Calculations with PET-MAD-S 1.6+D3(BJ) in UPET 0.3.1 are made one candidate at a time to find which of 13 crystals of four elements has a volume per atom of 11.998 Å³, within 0.700 Å³. The table below gives the known mean atomic mass of each candidate.

```
candidate	mean atomic mass (u)
La2TiPbO6 (R-3)	62.9
AlBPN (R3m)	20.7
KLiTa2O6 (R32)	50.4
GaAgH4O4 (P2/m)	24.6
Al4TeSe2S (R3m)	53.2
YSc2AlN4 (R3m)	32.7
ScSbTeSe2 (R3m)	90.5
W2Mo2Se3S5 (Cm)	79.7
NbReMo2S8 (Pm)	60.6
Si2GeSnO8 (Cmmm)	31.3
Ba2SnPbO6 (Fm-3m)	69.7
Cs2Pb2BrCl5 (I4/mmm)	93.7
HfSi4GeN8 (F-43m)	34.0
```

Among crystals of four elements, those with a higher mean atomic mass have mostly had a larger volume per atom in earlier results, and the search uses this as a guide.

1. For NbReMo2S8, the first candidate, the volume per atom comes out as 18.011 Å³.
2. The result is too high. The next candidate, KLiTa2O6, has a lower mean atomic mass (50.4 u) and gives 11.914 Å³.

The search ends here, since this crystal meets the target within the tolerance.